Goal: among 14 crystals that contain vanadium, find one whose formation energy is -1.804 eV/atom within 0.100 eV/atom. Method: PBE calculations in VASP, one candidate after another.

From earlier calculations, the mean nearest-neighbour distance of every candidate is already known:

\begin{tabular}{lrr}
\hline
candidate & structure & mean nearest-neighbour distance (Å) \\
\hline
Y2VAlO7 & Cm & 1.839 \\
BaCaV2O6 & P-6m2 & 2.120 \\
HfVO4 & P2\_1 & 1.924 \\
HfTi2VO8 & Cm & 1.878 \\
NbV2MoO8 & Pm & 1.940 \\
TaVCN & P3m1 & 2.150 \\
VWC2 & Pmm2 & 2.157 \\
VCu2Sn & Ama2 & 2.600 \\
VNiSi & half-Heusler & 2.374 \\
Cs4VInP4 & I222 & 2.793 \\
VC & WC type & 2.112 \\
HfTiVN3 & Imm2 & 2.125 \\
TaV2WCN3 & P3m1 & 2.125 \\
V3MnAg2O8 & R3m & 1.990 \\
\hline
\end{tabular}

Earlier results for crystals that contain vanadium show that those with a larger mean nearest-neighbour distance mostly have a higher formation energy. This rule guides the choice of the next candidate.

Candidate 1 is HfTiVN3, with a calculated formation energy of -1.473 eV/atom. The value exceeds the target, so a crystal with a smaller mean nearest-neighbour distance comes next. For V3MnAg2O8, with 1.990 Å, the result is -1.661 eV/atom. From the last two results, a straight line points to a mean nearest-neighbour distance near 1.887 Å. HfTi2VO8 is nearest among those left, with 1.878 Å, and gives -2.970 eV/atom. Linear estimate from the last two results: mean nearest-neighbour distance about 1.978 Å. The nearest remaining candidate, NbV2MoO8 at 1.940 Å, gives -2.313 eV/atom. The search ends here without a match. From the results so far and the rule that guided the search, the wanted crystal should have a mean nearest-neighbour distance between 1.940 Å and 1.990 Å. None of the untried candidates falls in that range. The closest result was that of V3MnAg2O8, at -1.661 eV/atom.